Which of 9 crystals that contain tellurium has an effective hole mass of 1.82 mₑ, within 0.06 mₑ? The effective hole mass is calculated for one candidate at a time, with vdW-DF-C09 in SIESTA. The crystal structures were relaxed beforehand with another method, rev-vdW-DF2.

Earlier calculations give the band gap of each candidate. The table lists these values.

\begin{tabular}{lr}
\hline
candidate & band gap (eV) \\
\hline
GeBi2Te4 (R3m) & 0.31 \\
Ge2TeSe (Pmc2\_1) & 0.40 \\
MoTeSe (Cm) & 0.58 \\
Mo4Te7Se (Pm) & 0.66 \\
WMo3Te5Se3 (P3m1) & 0.35 \\
SnBi4Te7 (P-3m1) & 0.36 \\
WMo3Te6Se2 (P3m1) & 0.59 \\
GeSnBi4Te8 (C2/m) & 0.43 \\
W2Mo2TeSe7 (P3m1) & 0.61 \\
\hline
\end{tabular}

Among crystals that contain tellurium, a larger band gap mostly goes with a larger effective hole mass. This follows from earlier results and guides the search.

W2Mo2TeSe7 is the first candidate. It gives 1.47 mₑ. The result is below the target. The next choice is Mo4Te7Se, with a larger band gap of 0.66 eV. It gives 1.79 mₑ. This is the crystal we were looking for. No more candidates are needed.